The 14 films with (110) faces are searched for an electron affinity of 2.72 eV, within 0.10 eV, by calculating one candidate at a time with PBEsol in Quantum ESPRESSO 7.5. The table lists the band gap of each candidate, as obtained in earlier calculations.

```
candidate     crystal structure                    film  band gap (eV)
InTe(110)                  C2/m                   8.3 Å           0.38
Si2N2O(110)              Cmc2_1                   4.7 Å           3.38
KF(110)               rock salt                   9.4 Å           4.73
K2SiF6(110)               Fm-3m                   8.6 Å           6.86
Rb2ICl(110)              P4/mmm                  11.7 Å           3.59
Ge(110)                 diamond         4.0 Å, H-capped           1.76
Sc4AlN5(110)               I4/m                  19.6 Å           0.39
TaNO(110)                P2_1/c                   3.5 Å           1.70
Li2S(110)          antifluorite                  12.0 Å           3.47
AlSb(110)                     –  9 Å, Sb at the surface           0.66
Cu4SO(110)                P-43m                   6.4 Å           0.62
GaAlN2(110)              P4/mmm                  16.6 Å           0.82
BeSe(110)           zinc blende                   5.4 Å           1.68
SiCO4(110)               C222_1                   4.4 Å           6.31
```

In earlier results for films with (110) faces, the electron affinity is mostly smaller where the band gap is larger. Candidates are chosen accordingly.

1. Starting with K2SiF6(110) gives 1.48 eV.
2. Too low, hence a smaller band gap. Rb2ICl(110), at 3.59 eV, gives 1.61 eV.
3. Since the value is too low, the search moves to a smaller band gap: TaNO(110) (1.70 eV), giving 4.04 eV.
4. The last two results, joined by a straight line, reach the target at a band gap of about 2.73 eV. Of the remaining crystals, Si2N2O(110) with 3.38 eV is closest. It gives 3.45 eV.
5. Since the value is too high, the search moves to a larger band gap: Li2S(110) (3.47 eV), giving 1.93 eV.

Search ended without a match after five runs. From the results and the search rule, the wanted crystal should have a band gap between 3.38 eV and 3.47 eV, but no untried candidate falls in that range. Closest result: Si2N2O(110), at 3.45 eV.